Among films with (10-10) faces, a crystal with the right surface energy

Among 10 films with (10-10) faces, the search looks for one whose surface energy comes to 2.145 J/m², give or take 0.090 J/m², calculating candidates one by one with SevenNet-0 in SevenNet.

For every candidate, the mean nearest-neighbour distance is known from previous calculations, as the following table shows.

| candidate | crystal structure | film | mean nearest-neighbour distance (Å) |
|---|---|---|---|
| MgZnO2(10-10) | R-3m | 4.4 Å | 1.918 |
| Ti3Nb3Bi2(10-10) | R32 | 4.3 Å | 2.723 |
| Pd2Si(10-10) | P-62m | 22.4 Å | 2.448 |
| WB3(10-10) | R-3m | 7.5 Å | 1.851 |
| YSc2N3(10-10) | P-3m1 | 5.6 Å | 2.023 |
| Ti3CN2(10-10) | P-3m1 | 5.2 Å | 1.937 |
| IrTe2(10-10) | CdI2 type | 10.2 Å | 2.630 |
| TiCoGe(10-10) | P-62m | 5.3 Å | 2.424 |
| AlN(10-10) | wurtzite | 16.1 Å | 1.864 |
| CrPdSb2(10-10) | P-3m1 | 7.1 Å | 2.697 |

Past results for films with (10-10) faces suggest that a larger mean nearest-neighbour distance mostly comes with a lower surface energy. The search leans on that tendency when picking candidates.

1. The first candidate is Pd2Si(10-10), and its surface energy comes out at 1.047 J/m².
2. That is too low, so the next candidate should have a smaller mean nearest-neighbour distance: YSc2N3(10-10), with 2.023 Å. It gives 2.490 J/m².
3. Since the value is above the target, the search moves to a crystal with a larger mean nearest-neighbour distance, namely TiCoGe(10-10) (2.424 Å), which gives 2.196 J/m².

This result is close enough to the target of 2.145 J/m², which makes this crystal the one sought.